## Searching among crystals that contain zirconium for a target band gap

We search 9 crystals that contain zirconium for one with a band gap of 1.03 eV to within 0.10 eV. Candidates are calculated one after another using PBEsol in VASP.

Earlier calculations provide the mean nearest-neighbour distance for every candidate. These values are collected below.

| candidate | structure | mean nearest-neighbour distance (Å) |
|---|---|---|
| ZrNb | P2_1/m | 2.821 |
| ZrHf3Sn4S16 | P2/m | 2.541 |
| Zr3N4 | R-3m | 2.142 |
| BaCaZr2O6 | Fm-3m | 2.246 |
| Mg2ZrPbO6 | Fm-3m | 2.212 |
| ZrHfCu | I4mm | 2.797 |
| ZrTlCuN2 | P-4m2 | 2.259 |
| NaScZr2O6 | I-42m | 2.146 |
| Zr2VMn4W | R-3m | 2.594 |

Earlier results for crystals that contain zirconium show that those with a larger mean nearest-neighbour distance mostly have a smaller band gap. This tendency guides the choice among the candidates.

1. The search begins with ZrHf3Sn4S16. Its band gap is 0.34 eV.
2. With the result below the target, we continue with ZrTlCuN2, whose mean nearest-neighbour distance is smaller at 2.259 Å. It gives 0.00 eV.
3. Against the expected trend, ZrTlCuN2 moves the result away from the target, which shows that the mean nearest-neighbour distance is not all that counts. We continue the search. Since the result is too low, the next candidate should have a smaller mean nearest-neighbour distance. We choose Zr3N4, with 2.142 Å, and obtain 0.98 eV.

The search thus ends with this crystal, which meets the target within the tolerance.